**Band gap of crystals of space group C2/m that contain oxygen and selection of a candidate**

A crystal with a band gap of 3.18 eV, within a tolerance of 0.10 eV, is sought among 9 crystals of space group C2/m that contain oxygen. Calculations are performed one crystal at a time, with HSE06 in VASP 6.6.1. The geometries were taken from an earlier relaxation with PBE.

For guidance, the mean atomic mass of every candidate, known in advance, is tabulated below.

\begin{tabular}{lr}
\hline
candidate & mean atomic mass (u) \\
\hline
Bi4PIO4 & 105.8 \\
Bi4PClO4 & 96.6 \\
LaTaPb2O6 & 83.0 \\
Bi4PBrO4 & 101.1 \\
CuCrO2 & 36.9 \\
Ba2LaNbO6 & 60.2 \\
MgFeS2O8 & 22.7 \\
Na2LiRh3O6 & 38.1 \\
In2Ag3BiO6 & 71.5 \\
\hline
\end{tabular}

For crystals of space group C2/m that contain oxygen, earlier results indicate that the band gap is mostly smaller where the mean atomic mass is higher. The candidates are chosen on this basis. LaTaPb2O6 was calculated first and yielded 2.99 eV. To bring the value up, the next pick had a lower mean atomic mass. It was In2Ag3BiO6, whose mean atomic mass was 71.5 u, and the result was 2.86 eV. The result for In2Ag3BiO6 moved away from the target, contrary to the rule of thumb, so the mean atomic mass is evidently not the only factor. The search continues. As the last result is too low, Na2LiRh3O6, with a lower mean atomic mass (38.1 u), was calculated next and gave 3.17 eV. This crystal reproduces 3.18 eV within the tolerance and is therefore the one that was looked for.